Young's modulus of crystals of space group C222: selection of a candidate

The question is which of 12 crystals of space group C222 has a Young's modulus within 10.0 GPa of 205.5 GPa. PET-MAD-S 1.6 calculations in UPET 0.3.1 are done for one candidate at a time. From earlier calculations, the mean nearest-neighbour distance of each candidate is known. The values are given in the following table.

\begin{tabular}{lr}
\hline
candidate & mean nearest-neighbour distance (Å) \\
\hline
V2H & 1.77 \\
MgZnHgTe3 & 2.73 \\
Ta2VSi6 & 2.52 \\
Ti2TaGe6 & 2.64 \\
NbW2Si6 & 2.55 \\
AuHgSn8 & 2.92 \\
W2MoSi6 & 2.56 \\
Zr3HfO8 & 2.07 \\
In6AsP5 & 2.56 \\
Ti2NbGe6 & 2.64 \\
CuAuSn8 & 2.79 \\
CuPdSn8 & 2.78 \\
\hline
\end{tabular}

For crystals of space group C222, earlier results indicate that the Young's modulus is mostly lower when the mean nearest-neighbour distance is larger. This rule guided the next choice. The first candidate is CuPdSn8, with a Young's modulus of 40.6 GPa. The value is under the target. Next is Ta2VSi6, whose mean nearest-neighbour distance is smaller, at 2.52 Å. The result is 326.7 GPa. The result is too high, so a crystal with a larger mean nearest-neighbour distance is chosen next: MgZnHgTe3, with 2.73 Å. It gives 42.5 GPa. The result is too low, so a crystal with a smaller mean nearest-neighbour distance is chosen next: W2MoSi6, with 2.56 Å. It gives 357.1 GPa. The value is above the target, and Ti2TaGe6, with a larger mean nearest-neighbour distance of 2.64 Å, is tried next. It gives 208.8 GPa. This is the crystal being searched for, and the search ends after five runs.